The target is a maximum gap near the Fermi level of 1.41 eV for GeS2 (sheet), within 0.02 eV, and the setting to find is the share of Ge replaced by In. The runs used LDA in CP2K. The available settings for runs are 0, 8.33, 12.5 and 25 %, and no others.

At 12.5 %, the first run gives 1.48 eV.

That is too high, and one run does not show which way to go, so the second run is at 25 %. It gives 1.37 eV.

Between the neighbouring settings 12.5 % and 25 %, the result crosses 1.41 eV, but neither one is within the tolerance. So no available setting meets the target. The closest result is 1.37 eV, from 25 %. Linear interpolation puts 1.41 eV at about 20.5 %.